Out of 11 crystals with the wurtzite structure, we want the one with a band gap of 1.152 eV, within 0.200 eV. Candidates are calculated in turn with PBE, using Elk. The atoms sit where a prior r2SCAN relaxation put them.

We already have the mean atomic mass of each candidate, shown below.

```
candidate	mean atomic mass (u)
BN	12.4
AlN	20.5
BAs	42.9
CdO	64.2
InN	64.4
InAs	94.9
GaN	41.9
WN	98.9
ZnO	40.7
CdSe	95.7
BP	20.9
```

Earlier results for crystals with the wurtzite structure show that those with a higher mean atomic mass mostly have a smaller band gap. We use this to choose the next candidate.

The first candidate is BN, and its band gap comes out as 5.205 eV. Since that is too high, we choose InAs, with a higher mean atomic mass of 94.9 u, and obtain 0.000 eV. Since that is too low, we choose InN, with a lower mean atomic mass of 64.4 u, and obtain 0.000 eV. The result falls short, so we pick BAs, whose mean atomic mass is lower at 42.9 u. We get 1.143 eV. So this crystal is the one we were looking for.